## Finding the biaxial strain in the (100) plane that gives Se (Pmma) the wanted volume per atom

This part looks for the biaxial strain in the (100) plane that gives Se (Pmma) a volume per atom of 21.702 Å³, within 0.030 Å³. All runs use PBEsol in ABINIT. We can only run the calculation at -1.2, 0, +1.2 and +2.4 %.

The starting point is 0 %, with a result of 21.865 Å³. So far the result is too high. We know that stretching a crystal usually gives it more volume, and that points the search toward −1.2 %. The run with −1.2 % gave 21.695 Å³. With that, the result is within the tolerance and the search is done. An interpolation between the runs suggests that exactly 21.702 Å³ corresponds to about −1.15 %.